The task: find one of 10 crystals of space group R-3c that contain oxygen whose band gap is 4.210 eV, within 0.200 eV. We calculate candidates one by one with RPBE in GPAW 26.7.0. The geometries are those relaxed with PBEsol, not with the method used for the values. We already know the mean atomic mass for each candidate:

| candidate | mean atomic mass (u) |
|---|---|
| V2O3 | 30 |
| Al2O3 | 20 |
| In2O3 | 56 |
| Ba4ZrO6 | 67 |
| Ga2O3 | 37 |
| ZrPb4O6 | 92 |
| Y2O3 | 45 |
| Sc2O3 | 28 |
| LiBiO3 | 53 |
| MgCO3 | 17 |

We draw on earlier results for crystals of space group R-3c that contain oxygen. In these, a higher mean atomic mass mostly means a smaller band gap. That steers the choice. First we calculate MgCO3. We get 5.180 eV. Above the target. Next comes Sc2O3, with a higher mean atomic mass of 28 u. It gives 4.305 eV. That matches the target of 4.210 eV, and we stop here after two runs.